Search over biaxial strain in the (10-10) plane for a set in-plane stress of HfSiGe4N8 (R3m)

The question is which biaxial strain in the (10-10) plane brings the in-plane stress of HfSiGe4N8 (R3m) to −5.81 GPa, within 0.60 GPa. Calculations with SevenNet-0 in SevenNet answer it. Runs are possible only at -1.6, -0.8, +0.8 and +1.6 %.

Run one is at +1.6 %. It gives 5.38 GPa. So far the result is too high. Since more stretching needs more tensile stress, the next setting is −0.8 %. It gave −2.82 GPa. A straight line through the last two runs reaches the target near −1.68 %. The nearest available setting is −1.6 %. It gives −5.74 GPa. This is close enough to −5.81 GPa. The search is complete.

The runs are collected below. They are listed in the order they were carried out.

```
strain (%)  in-plane stress (GPa)
1.6                          5.38
−0.8                        −2.82
−1.6                        −5.74
```